In this example, the question is at which biaxial strain in the (001) plane the in-plane stress of Ga3Ni9C (P4/mmm) reaches -2.728 GPa, within 0.400 GPa. To answer it, we run calculations with PBE in VASP 6.6.1. You cannot pick any value you like here. Runs are possible at -1.5, -0.75, +0.75 and +1.5 %, and at no other settings.

To begin, a run at -0.75 % yields -1.673 GPa.

So far the value is too high. Since more stretching needs more tensile stress, the next setting should lie on the side this points to, so we try -1.5 %. It gives -3.519 GPa.

The search ends without a match. The target of -2.728 GPa lies between the results for -1.5 % and -0.75 %, which are neighbouring settings, but neither result is within the tolerance. The closer one is -1.5 %, with -3.519 GPa. A straight line between the two results reaches the target at about -1.18 %.